## Crystals of space group C2 that contain nitrogen screened by maximum zone-centre phonon frequency without LO shift

Which of 11 crystals of space group C2 that contain nitrogen has a maximum zone-centre phonon frequency without LO shift of 553.5 cm⁻¹, within 30.0 cm⁻¹? We calculate the maximum zone-centre phonon frequency without LO shift with PET-OMat-S in UPET, one candidate at a time.

First, the mean nearest-neighbour distance of every candidate. Earlier calculations give these values:

| candidate | mean nearest-neighbour distance (Å) |
|---|---|
| Mg3Zn3Ga4N8 | 1.997 |
| YSc2In3N6 | 2.296 |
| YSc2Ga3N6 | 2.150 |
| Si3Ge3N8 | 1.773 |
| Ta2W2MoN5 | 2.208 |
| YSc2Al3N6 | 2.089 |
| Al2GaIn2N5 | 1.966 |
| YSc2B3N6 | 1.548 |
| TaNb2CN2 | 2.246 |
| Sc3B5N8 | 1.575 |
| Co3RuN | 1.901 |

Among crystals of space group C2 that contain nitrogen, a larger mean nearest-neighbour distance mostly goes with a lower maximum zone-centre phonon frequency without LO shift, according to earlier results. That helps us pick the next candidate. The first candidate is YSc2Al3N6. Its maximum zone-centre phonon frequency without LO shift comes out as 687.2 cm⁻¹. Too high. The next candidate should have a larger mean nearest-neighbour distance. We choose Ta2W2MoN5, whose mean nearest-neighbour distance is 2.208 Å, and get 567.1 cm⁻¹. The search is over after two runs: this crystal is the one we were looking for.